## Tuning the volume per atom of Al3InN4 (P3m1) by pressure

The question is which pressure gives Al3InN4 (P3m1) a volume per atom of 11.408 Å³, within 0.030 Å³. It was answered by calculations with PET-OMat-S in UPET. Bear in mind that we can only look at 0, 2, 4, 6 and 8 GPa, since those are the settings for which runs can be done here.

At 0 GPa, the starting point, the result is 11.895 Å³. The value so far is too high. Since pressure lowers the volume per atom, the next setting to try is 2 GPa, which gives 11.757 Å³. Still short of the target, though in the right direction. A run further along, at 4 GPa, yields 11.627 Å³. A straight-line estimate through the last two runs lands at about 7.4 GPa. Since 8 GPa is the nearest available setting, that was run next, giving 11.388 Å³. This is within the tolerance of the target, so the search stops here after four runs.